**Pressure required for a chosen volume per atom in AlAs (zinc blende)**

We looked for the pressure that brings the volume per atom of AlAs (zinc blende) to 20.82 Å³ (tolerance 0.10 Å³), calculating with PBEsol in Quantum ESPRESSO. We can carry out calculations at 0, 2, 4 and 8 GPa, and at no other settings.

We started at 2 GPa, which gives 22.24 Å³.
Because pressure lowers the volume per atom, a result that is too high calls for a move towards 8 GPa. That run gives 20.84 Å³.
This is close enough to 20.82 Å³, and the search ends after two runs.